This search asks which of 15 crystals that contain nitrogen reaches a density of 15.224 g/cm³, within 0.400 g/cm³. We use SevenNet-0 in SevenNet and calculate one candidate at a time. To guide the search, we can use the mean atomic mass of each candidate, which is already known and given in the table.

```
candidate,structure,mean atomic mass (u)
Ti3TaN4,Pmm2,47.57
HfV3CN3,P4mm,48.17
Y2Sc4AlIn3N10,C2,43.46
NbMoCN,C2,53.72
NaNO3,R-3c,17.00
Sc2InBN4,P4/mmm,33.95
Si3Sn3N8,C2,39.46
Sc2AlIn3N6,P1,45.45
YSc3InN5,R3m,40.86
HfW2MoN2,P4mm,111.69
Y3InN4,Pm-3m,54.70
Ca3BiN,Pm-3m,68.64
Ta2WN3,Amm2,97.96
Hf2CN,P4/mmm,95.75
SiGeN2O,P1,28.95
```

Our choice was guided by earlier results for crystals that contain nitrogen, which show that those with a higher mean atomic mass mostly also have a higher density. The first candidate is HfV3CN3, and its density comes out as 8.153 g/cm³. The result is below the target. Following the rule of thumb, we turn to a higher mean atomic mass and try Ta2WN3 (97.96 u), which gives 15.056 g/cm³. That matches the target of 15.224 g/cm³, and so this crystal is the one sought. The search took two runs in total.